For BiSbTe3 (single layer), the share of Te replaced by Se was sought at which the lattice parameter b equals 7.59 Å to within 0.02 Å, using UPET 0.3.1 with PET-OMat-S. Calculations are available only at 0, 16.7, 66.7, 83.3 and 100 %.

At 66.7 %, the first calculation yielded 7.30 Å.

As the result lies below the target and the trend is not yet known, a second point was calculated at 100 %, with the result 7.18 Å.

The step was in the wrong direction. A run at 16.7 %, on the other side, resulted in 7.54 Å.

Joining the last two results by a straight line puts the target at roughly 5 %. At 0 %, the nearest available setting, the result was 7.62 Å.

No setting meets the target. The target of 7.59 Å lies between the results for the neighbouring settings 0 % and 16.7 %, but neither is within the tolerance. The closest result, 7.62 Å, was obtained with 0 %. Linear interpolation between the two results reaches the target at about 6 %.